The question addressed here is which of 13 crystals that contain zinc reaches an effective hole mass of 1.201 mₑ, allowing a deviation of 0.040 mₑ. Candidates were calculated singly with PBEsol in SIESTA 5.4.2. The crystal structures used here had previously been relaxed with r2SCAN.

The band gap of each candidate is known from earlier calculations and is listed in the table below.

```
candidate     structure  band gap (eV)
Mg4ZnO5            C2/m           3.56
Zn3Cd3Te4Se2         Pm           0.42
MgZnGa2In2O8         Pm           1.56
MgZnO2             P3m1           2.36
ZnGeN2           Pna2_1           2.04
MgZn7Se2S6         P3m1           1.73
Mg3Zn2O5           R-3m           2.92
MgZn4O5            Imm2           1.16
Zn8Te7Se           Pmm2           1.13
Zn7Se3S4            R3m           1.60
ZnGa2In2CdO8         Pm           0.90
MgZn3O4              Cm           1.33
Zn2Ge2SbAsP2         P1           0.50
```

In earlier results for crystals that contain zinc, crystals with a larger band gap have mostly shown a larger effective hole mass. This observation is used to choose among the candidates.

The search begins with MgZn7Se2S6, which gives 0.417 mₑ. The next candidate is Mg3Zn2O5, selected for its larger band gap of 2.92 eV, since the previous value was too low. Its result is 1.105 mₑ. As the result falls short of the target, the search moves to a larger band gap. The next candidate, Mg4ZnO5 (3.56 eV), yields 1.206 mₑ. Since the value is within the tolerance, this crystal is identified as the one sought, and no further candidates need to be examined.